Minimum direct gap as the selection criterion among crystals of space group R-3c

Which of 10 crystals of space group R-3c has a minimum direct gap of 4.291 eV, within 0.200 eV? To answer this, PBE0@PBE calculations in GPAW were run for one candidate at a time. Before these calculations, the structures were relaxed with PBE. The table below gives the known mean atomic mass of every candidate.

```
candidate  mean atomic mass (u)
LiTaO3                     47.2
YAlO3                      32.8
SO3                        20.0
Y2O3                       45.2
In2S3                      65.2
LaAlO3                     42.8
Sr3LiSbO6                  44.3
BaMgC2O6                   28.2
NaSr3BiO6                  53.7
HfPb4O6                   100.3
```

Among crystals of space group R-3c, a higher mean atomic mass had mostly gone with a smaller minimum direct gap in earlier results. The search used this as a guide, within crystals of space group R-3c only.

1. The first candidate was In2S3, with a calculated minimum direct gap of 1.959 eV.
2. Since the value fell short of the target, LaAlO3 was chosen for its lower mean atomic mass of 42.8 u. Its result was 6.761 eV.
3. The last two results, joined by a straight line, pointed to a mean atomic mass of about 54.3 u. Among the remaining crystals, NaSr3BiO6 was closest at 53.7 u, giving 4.185 eV.

This crystal met the target, so the search stopped here.